### Finding the right biaxial strain in the (0001) plane for a chosen volume per atom in Co3Ru (R-3m)

At which biaxial strain in the (0001) plane does the volume per atom of Co3Ru (R-3m) reach 11.357 Å³, give or take 0.030 Å³? Calculations with SevenNet-l3i5 in SevenNet can answer that. Only -3, -2, -1 and 0 % are available as settings for the runs.

To begin with, a run at 0 % gives 11.899 Å³. The value so far is too high. Since stretching a crystal usually gives it more volume, the next setting to try is −1 %, which gives 11.725 Å³. A linear estimate from the last two runs points to about −3.1 %. The nearest setting we can use is −3 %, and it gives 11.378 Å³. This meets the target of 11.357 Å³ within the tolerance, so no further runs are needed. In all, the search took three runs.